Here the task is to find, among 12 crystals that contain nitrogen, a crystal with a density of 5.84 g/cm³, within 0.10 g/cm³. The density is calculated in the chgnet package with CHGNet 0.3.0+D3(BJ), candidate by candidate. The search can draw on the mean atomic mass of each candidate, already known and given in the table below.

\begin{tabular}{lr}
\hline
candidate & mean atomic mass (u) \\
\hline
Sc3In5N8 (Cmm2) & 51.3 \\
Sc2GaN3 (P3m1) & 33.6 \\
NbN (I4\_1md) & 53.5 \\
ZrIN (Pmmn) & 77.4 \\
YAl2In2N5 (Cm) & 44.3 \\
MgSiN2 (Pna2\_1) & 20.1 \\
MgGe2PbN4 (Cm) & 54.1 \\
Sc2InN3 (C2/m) & 41.1 \\
BN (wurtzite) & 12.4 \\
InAlN2 (R-3m) & 42.5 \\
GaBPN (P-6m2) & 31.4 \\
Sc2InN3 (P-3m1) & 41.1 \\
\hline
\end{tabular}

Since earlier results for crystals that contain nitrogen mostly pair a higher mean atomic mass with a higher density, the candidates are chosen accordingly.

The first candidate is InAlN2, whose density comes out as 6.70 g/cm³. Too high a result calls for a lower mean atomic mass. The choice falls on GaBPN, whose mean atomic mass is 31.4 u, and it gives 3.49 g/cm³. The result is too low. The next candidate therefore has a higher mean atomic mass: Sc2InN3 (C2/m), at 41.1 u, which gives 5.90 g/cm³. The result agrees with 5.84 g/cm³ within the tolerance, which identifies this crystal as the one sought.